### A crystal with a set electron affinity among films that contain cadmium

Search among 12 films that contain cadmium for an electron affinity of 4.17 eV within 0.06 eV, calculating one candidate at a time with PBE in GPAW. From earlier calculations, the candidates have the following mean nearest-neighbour distances.

```
candidate         crystal structure                    film  mean nearest-neighbour distance (Å)
BaCd2Sb2(10-11)               P-3m1                   3.7 Å                                 2.98
CdHgTeSe(11-20)                   –  9 Å, Te at the surface                                 2.70
Zn2CdSeS2(100)                 Imm2                   8.0 Å                                 2.37
BaCdSbF(100)                 P4/nmm                   4.6 Å                                 2.70
MgZn2CdO4(11-20)               P3m1                   5.0 Å                                 1.95
CdSn2Te2Se(010)              P2_1/m                   4.4 Å                                 2.82
CdSe(110)               zinc blende                  13.1 Å                                 2.64
HgCdTe2(11-20)                  R3m                   7.1 Å                                 2.81
Cs2CdCl4(100)                I4/mmm                  13.4 Å                                 2.88
Cd2SeS(11-20)                   R3m                   6.4 Å                                 2.54
CdZnS2(11-20)                   R3m                   4.0 Å                                 2.32
Cd2SnO4(010)                   Pbam                  10.1 Å                                 2.12
```

The choice is guided by earlier results for films that contain cadmium: where the mean nearest-neighbour distance is larger, the electron affinity is mostly smaller. First candidate: CdSn2Te2Se(010), electron affinity 4.07 eV. The value lies below the target, and a candidate with a smaller mean nearest-neighbour distance is taken: CdHgTeSe(11-20) (2.70 Å), which gives 4.18 eV. It is within tolerance, so this is the crystal sought.